Goal: a substitution energy of 1.131 eV, within 0.200 eV, among 11 point defects in crystals that contain silicon. One candidate per run, calculated with HSE06 in the unnamed code. From earlier calculations, the candidates have the following values of distance to the site's neighbours:

```
candidate   crystal structure                      defect  mean distance to neighbours (Å)
WSi2                   I4/mmm  Zn-doped, cell of 48 atoms                           2.6305
Zr3SiGe2N8               Imm2  In-doped, cell of 28 atoms                           2.2419
Sc5Si3               P6_3/mcm  Ti-doped, cell of 48 atoms                           2.7701
TaSi4C5                  P3m1  Bi-doped, cell of 40 atoms                           2.3992
CoSi2                fluorite  Ti-doped, cell of 24 atoms                           2.3338
Ta5Si3                 I4/mcm  Al-doped, cell of 32 atoms                           2.7907
Ni3Si              Cu3Au type  Bi-doped, cell of 32 atoms                           2.5840
WMoSi2Ge2                Amm2  Zr-doped, cell of 36 atoms                           2.7098
Mg2Si            antifluorite  Sn-doped, cell of 48 atoms                           2.8524
SiC               zinc blende  Cd-doped, cell of 54 atoms                           2.1548
NiSi2                fluorite   W-doped, cell of 48 atoms                           2.4443
```

Among point defects in crystals that contain silicon, earlier results show that a larger distance to the site's neighbours mostly goes with a lower substitution energy. This guides the choice of candidates.

First, Cd-doped SiC is calculated. Its substitution energy is 6.597 eV. Since the value is too high, the next candidate is Zr-doped WMoSi2Ge2, whose distance to the site's neighbours is larger (2.7098 Å). Result: 0.063 eV. The linear estimate from the last two results is a distance to the site's neighbours of about 2.6191 Å. The closest candidate left is Zn-doped WSi2, at 2.6305 Å, which gives 1.174 eV. With this crystal the target 1.131 eV is met, and the search ends after three runs.